The task is to find the pressure at which CuAgSn (I4mm) has a volume per atom of 16.568 Å³, allowing a deviation of 0.100 Å³. To do so, we perform calculations with r2SCAN in GPAW 26.7.0. It should be kept in mind that runs are possible at 0, 4, 8 and 16 GPa and at no other settings.

A first calculation is made at 0 GPa. The result is 17.788 Å³.

The value so far is too high. We know that pressure lowers the volume per atom, so the next setting to try is 8 GPa. It gives 16.524 Å³.

With this result the target is met within the tolerance. In total the search required two runs.